Search over pressure for a given lattice parameter b of Ni3Pt (P2/m)

The question addressed here is which pressure gives Ni3Pt (P2/m) a lattice parameter b of 4.274 Å, to within 0.006 Å. Runs are carried out with PBE in VASP. Only the settings 0, 4, 8 and 12 GPa are available for these runs.

The search begins at 0 GPa, where the value is 4.325 Å. It is known that pressure usually shortens the lattice parameters. With the present value too high, the search therefore moves to 8 GPa, which returns 4.259 Å. The runs at 0 GPa and 8 GPa now bracket the target. A run at the intermediate setting 4 GPa gives 4.290 Å. The search ends without a match. Settings 4 GPa and 8 GPa are neighbours, and their results bracket the target of 4.274 Å, yet both fall outside the tolerance. Of the two, 8 GPa comes closest, with 4.259 Å, and linear interpolation puts the target at roughly 6.1 GPa.

A summary of the runs, in the order in which they were undertaken, is given in the following table.

| pressure (GPa) | b (Å) |
|---|---|
| 0 | 4.325 |
| 8 | 4.259 |
| 4 | 4.290 |